At which pressure does the lattice parameter c of LaLuO3 (P3m1) come to 5.797 Å, within 0.020 Å? The search answers this with PET-OMat-S calculations in UPET. Calculations are available only at 0, 4, 8 and 16 GPa.

The first run is at 0 GPa. It gives 6.005 Å. A result that is too high calls for a change of setting. The change is chosen because pressure usually shortens the lattice parameters. 4 GPa is taken next. It yields 5.890 Å. The last two runs define a straight line. It meets the target at about 7.2 GPa. The next run is at 8 GPa, the nearest available setting, and gives 5.791 Å. The tolerance is met. The search took three runs in total.